**Search for a target electron affinity among films that contain zinc**

Which of 10 films that contain zinc has an electron affinity of 3.262 eV, within 0.050 eV? The electron affinity is calculated for one candidate at a time with PBE+D3 in SIESTA 5.4.2. The calculations use structures relaxed earlier with PBE.

The band gap of each candidate, known from earlier calculations, is listed below.

| candidate | crystal structure | film | band gap (eV) |
|---|---|---|---|
| MgZnO2(11-20) | P3m1 | 9.9 Å | 2.131 |
| ZnHgTeS(11-20) | R3m | 4.3 Å | 2.079 |
| ZnCdHgS3(010) | Cm | 4.1 Å | 2.244 |
| Zn4CdSe4S(100) | Imm2 | 4.1 Å | 2.683 |
| ZnGeP2(110) | I-42d | 7.8 Å | 0.720 |
| InGaZnO4(11-20) | R3m | 6.7 Å | 1.565 |
| ZnCd2Te3(100) | I-4m2 | 4.6 Å | 2.202 |
| ZnGeN2(100) | Pna2_1 | 13.8 Å | 1.081 |
| Zn2TeS(11-20) | R3m | 6.2 Å | 2.198 |
| Zn2Cd3TeSe4(010) | Cm | 6.5 Å | 1.771 |

For films that contain zinc, earlier results indicate that the electron affinity mostly falls as the band gap rises: a larger band gap usually means a smaller electron affinity. This informs the selection.

The first calculation, of InGaZnO4(11-20), yields 4.743 eV.

Too high, so the search turns to a larger band gap, choosing Zn4CdSe4S(100) (2.683 eV), which gives 3.293 eV.

The search ends here, as this crystal fulfils the requirement.